Target: a density of 5.50 g/cm³ for Ga2O3 (R-3m), within 0.04 g/cm³. To get there, the pressure is changed and each run is calculated in the unnamed plane-wave code with PBEsol. The available settings are 0, 0.3, 1.5, 3 and 5 GPa, and no others can be run.

Starting at 5 GPa, the calculation gives 6.12 g/cm³. Pressure raises the density. With the value too high, that points to 3 GPa as the next setting. Result: 5.96 g/cm³. Right direction, too short a step. The next run at 1.5 GPa gives 5.79 g/cm³.

A straight line through the last two runs reaches the target at about −1.06 GPa. The nearest available setting is 0 GPa, which gives 5.28 g/cm³. Drawing a straight line through the two latest results points to roughly 0.65 GPa. At 0.3 GPa, the nearest setting, the value is 5.52 g/cm³. Target reached, and the search ends after five runs.